This part concerns InNi2Sb (P2_1). Using PBE calculations in VASP 6.6.1, I search for the pressure at which its lattice parameter a is 4.87 Å, give or take 0.01 Å. I have set up calculations at 0, 4, 8 and 16 GPa only. Settings between these values are not possible.

My first calculation was at 0 GPa. The result is 4.96 Å. The value so far was too high. Since pressure usually shortens the lattice parameters, I moved to 8 GPa, on the side this points to, and obtained 4.92 Å.

From a straight line through the two most recent points, the target should be near 18.0 GPa. Running at 16 GPa, the closest available setting, gives 4.87 Å. That is close enough to the target of 4.87 Å, and the search ends here.